Screening crystals of space group P-42m for a target band gap

This entry searches 12 crystals of space group P-42m for a band gap of 0.17 eV within 0.04 eV, calculating one candidate at a time by LDA in GPAW 26.7.0.

Earlier calculations give the following values of formation energy for the candidates.

| candidate | formation energy (eV/atom) |
|---|---|
| AlGa2InAs4 | -0.314 |
| Ag2HgI4 | -0.518 |
| Ga4SbAs2P | -0.253 |
| Si14SnPb | 0.114 |
| In4SbAs2P | -0.161 |
| AlGaIn2N4 | -0.639 |
| AlGaIn2Sb4 | -0.110 |
| AlGa2BP4 | -0.314 |
| Al4SbAs2P | -0.388 |
| Si6SnPb | 0.194 |
| AlGaIn2As4 | -0.287 |
| Cu2HgI4 | -0.502 |

For crystals of space group P-42m, earlier results show that a smaller band gap mostly comes with a higher formation energy. This guides my choice among the candidates.

I start with AlGa2BP4 and obtain 1.03 eV.

Since the result lies above the target, I choose a candidate with a higher formation energy. It is Si6SnPb (0.194 eV/atom), and the result is 0.00 eV.

From the last two results, a straight line points to a formation energy of about 0.110 eV/atom. I take Si14SnPb, whose formation energy of 0.114 eV/atom is the closest remaining, and get 0.00 eV.

The value falls short of the target. Next comes AlGaIn2Sb4, with a lower formation energy of -0.110 eV/atom, and it gives 0.15 eV.

The search is complete after four runs, since this is the crystal sought.